At which biaxial strain in the (11-20) plane does the strain normal to the plane of SiC (R3m) reach 1.481 %, within 0.200 %? This is determined by calculations with EDIP in LAMMPS. No settings other than -3, -1.5, +1.5 and +3 % were considered in the calculations.

The value obtained in the first run, at +1.5 %, is -0.829 %. The next run used -1.5 %, which gave 0.859 %. This setting was chosen on the side indicated by physics, since a crystal that is stretched in a plane usually gets thinner across it and the preceding value was too low. The last two runs, joined by a straight line, place the target at about -2.6 %. At -3 %, the nearest setting available, 1.847 % is obtained. No setting met the tolerance. The target 1.481 % lies between the results for the neighbouring settings -3 % and -1.5 %, but neither result falls within the tolerance. The closest result, 1.847 %, was obtained with -3 %. A linear interpolation between the two results reaches the target at about -2.4 %.